This search uses r2SCAN+D3(BJ) in GPAW to calculate the electron affinity of 10 sheets that contain sulfur, one at a time, until one comes to 5.261 eV within 0.070 eV. For the record, PBE+D3(BJ) was used to relax the crystal structures before these values were calculated. For every candidate, earlier calculations provide the band gap, listed below.

| candidate | form | band gap (eV) |
|---|---|---|
| As2S3 | single layer | 2.43 |
| GeSnSe2S2 | single layer | 0.47 |
| Al2SeS | single layer | 2.40 |
| GaS | parallel, S over S | 2.55 |
| CaBiS2F | single layer | 0.96 |
| SnS2 | turned 180°, S over S | 1.78 |
| Sb2S3 | 2 layers | 0.64 |
| GeSnS4 | single layer | 1.22 |
| InS | turned 180°, S over S | 1.94 |
| In2S3 | turned 180°, S over S | 1.27 |

Previous results for sheets that contain sulfur point to a simple pattern. Where the band gap is larger, the electron affinity is mostly smaller, and the search follows that.

Candidate one is GeSnS4, and it gives 5.576 eV.

That is too high, so a crystal with a larger band gap is next: SnS2, whose band gap is 1.78 eV. It gives 5.279 eV.

This is the crystal we were looking for, found after two runs.